Among 12 crystals that contain gold, a crystal is sought whose minimum direct gap equals 2.546 eV to within 0.080 eV. Candidates are calculated one after the other with r2SCAN+D3(BJ) in the unnamed plane-wave code. The mean atomic mass of each candidate is already known and is listed below.

```
candidate           mean atomic mass (u)
InAuF4 (Cmmm)                         65
Au5HBr4 (I4/mmm)                     131
AuC2N3 (Cmcm)                         44
Au5HCl4 (I4/mmm)                     113
Au5HI4 (I4/mmm)                      149
AuBS2 (I-42d)                         68
GaAuF4 (Cmmm)                         57
AlAuF4 (Cmmm)                         50
ScAuF4 (Cmmm)                         53
LaTi2AuO6 (P4/mmm)                    53
AuBiCl4 (Cmmm)                        91
AuBr (I4_1/amd)                      138
```

Within crystals that contain gold, earlier results show a smaller minimum direct gap mostly accompanying a higher mean atomic mass, which guides the selection.

The first crystal calculated is LaTi2AuO6, with the result 2.236 eV. With the value too low, AuC2N3 is chosen next for its lower mean atomic mass of 44 u. Its result is 2.527 eV. This crystal is the one looked for, and no further candidates need to be examined.